The aim was a lattice parameter c of 5.156 Å for IrTe2 (C2/m), with a tolerance of 0.020 Å, reached by varying the share of Te replaced by Se. All runs were done in VASP 6.6.1 at the PBE level. Runs were available for 0, 16.7, 50, 83.3 and 100 %, and only for these.

A first run was made at 100 %. It gave 5.051 Å. The value from the first run was too low. That run had used an extreme setting, so all remaining settings lay on one side of it, and 83.3 % came next, giving 5.157 Å. With this the target of 5.156 Å was met within the tolerance, and the search stopped.